# The biaxial strain in the (001) plane that gives V3Co (Pm-3n) a chosen volume per atom

The search varies the biaxial strain in the (001) plane until the volume per atom of V3Co (Pm-3n) matches 12.463 Å³ within 0.020 Å³, using PBEsol in GPAW. Only the settings -0.8, 0, +0.8 and +1.6 % are available for this search.

The first run, at 0 %, gives 12.187 Å³. The current value is too low. It is known that stretching a crystal usually gives it more volume. This points the search to +1.6 %, and the run there gives 12.470 Å³. This result is close enough to 12.463 Å³, and the search ends after two runs. An interpolation between the runs puts the exact value of 12.463 Å³ near +1.560 %.